Finding the strain along [001] under uniaxial stress that gives NbMo3Se8 (Pmm2) the wanted uniaxial stress

The question here is what strain along [001] under uniaxial stress brings the uniaxial stress of NbMo3Se8 (Pmm2) to 2.6 GPa, to within 0.5 GPa. Calculations with PBE+D3(BJ) in GPAW answer it. Calculations were possible at -3, -1.5, +1.5 and +3 %, and at no other settings.

Run 1 at -1.5 % comes out at -2.5 GPa. The value so far is too low. Since more stretching needs more tensile stress, the next run goes to +3 %, which gives 4.6 GPa. The last two runs, joined by a straight line, hit the target at roughly +1.7 %. +1.5 % is the nearest setting I can use, and it gives 2.4 GPa. That meets the target of 2.6 GPa within the tolerance. The search is finished.